Among 12 crystals that contain silicon, a crystal with a minimum direct gap of 0.837 eV, within 0.200 eV, was sought. Candidates were calculated one after another with G0W0@PBE in VASP 6.6.1. Before these calculations, all structures had been relaxed using PBE.

The known values of mean atomic mass for the candidates were:

```
candidate,structure,mean atomic mass (u)
Mg2HfSiO6,R3,35.1
ZrPtSi,half-Heusler,104.8
SnSiO4,F-43m,35.1
SiGe,Cm,50.4
OsSi,P2_13,109.2
ZrSiO4,I-4m2,30.6
HfSiO4,P2_1/c,45.1
HfSiO4,Cmmm,45.1
SiCO4,I-4,17.3
SiGeO4,I-4m2,27.5
CaSc2Si2,P4mm,37.2
Si3Sn2C5,P3m1,38.2
```

Among crystals that contain silicon, a higher mean atomic mass had mostly gone with a smaller minimum direct gap in earlier results, and the candidates were chosen accordingly. First, ZrPtSi was calculated, giving 2.423 eV. The value lay above the target. OsSi, with a higher mean atomic mass of 109.2 u, was calculated next and gave 0.897 eV. The result matched the target of 0.837 eV within the tolerance, so this crystal was the one sought.